### Share of Ge replaced by Sn and the lattice parameter a of SiGe3O8 (P2/m)

Question: at which share of Ge replaced by Sn does the lattice parameter a of SiGe3O8 (P2/m) reach 4.445 Å, within 0.010 Å? Calculations with rigid-ion Morse in LAMMPS answer it. Runs can be made only at 0, 33.3, 66.7 and 100 %. Settings in between cannot be run.

Start at 100 %. Result: 4.597 Å. The first run used a setting at one end of the range. Its result was too high. Only settings on one side remain. The next run uses 66.7 % and gives 4.533 Å. Draw a straight line through the last two results. It meets the target at roughly 21 %. Next run: 33.3 %, giving 4.447 Å. The target was 4.445 Å. This result is within the tolerance, so the search ends.